Which of 11 crystals that contain sulfur has a mean nearest-neighbour distance of 2.4716 Å, within 0.0200 Å? The mean nearest-neighbour distance is calculated with rVV10 in the unnamed code, one candidate at a time. Each candidate's mean atomic mass, known beforehand, is listed below.

```json
[
  {"candidate": "In2Bi2Te3S3 (Pm)", "mean atomic mass (u)": 112.66},
  {"candidate": "ScGeSnSbSe3S2 (P3m1)", "mean atomic mass (u)": 73.23},
  {"candidate": "ReW2SnS8 (P3m1)", "mean atomic mass (u)": 77.42},
  {"candidate": "MoSnS4 (P2/m)", "mean atomic mass (u)": 57.15},
  {"candidate": "SnS (NiAs type)", "mean atomic mass (u)": 75.38},
  {"candidate": "Ge2SeS (P2_1/c)", "mean atomic mass (u)": 64.07},
  {"candidate": "Hf3TaSe6S2 (P2/m)", "mean atomic mass (u)": 104.53},
  {"candidate": "In4TeSeS2 (P3m1)", "mean atomic mass (u)": 91.25},
  {"candidate": "Bi4Te2SeS3 (Pm)", "mean atomic mass (u)": 126.63},
  {"candidate": "PdSeS (P3m1)", "mean atomic mass (u)": 72.48},
  {"candidate": "WMoTe3S (C2/m)", "mean atomic mass (u)": 115.77}
]
```

Guide for the search: among crystals that contain sulfur, the mean atomic mass and the mean nearest-neighbour distance have mostly risen together in earlier results, a higher mean atomic mass going with a larger mean nearest-neighbour distance.

1. The first crystal calculated is ScGeSnSbSe3S2, giving 2.7744 Å.
2. That is above the target. Moved to a lower mean atomic mass with MoSnS4, at 57.15 u. Result: 2.4744 Å.

This is the crystal sought (target 2.4716 Å). Search stopped after two runs.